This search varies the share of S replaced by Te for NbAg3S4 (P-43m). The target is a lattice parameter a of 5.88 Å, give or take 0.01 Å. The calculations use LDA in GPAW. Calculations can be done for 0, 25, 50 and 75 % and for no other setting.

We start at 0 %. The result is 5.83 Å. The first run at an extreme setting gave a value that was too low. This leaves settings on one side only. We therefore try 50 %. The result is 5.99 Å. A straight line through the last two runs reaches the target at about 16 %. The nearest available setting is 25 %. It gives 5.90 Å. Between 0 % and 25 % the result passes the target of 5.88 Å. Still, neither setting comes within the tolerance. We report 25 %, with 5.90 Å, as the closest. The target would be reached at about 18 % on a straight line between them.

The table below lists all runs in the order they were made.

| share replaced (%) | a (Å) |
|---|---|
| 0 | 5.83 |
| 50 | 5.99 |
| 25 | 5.90 |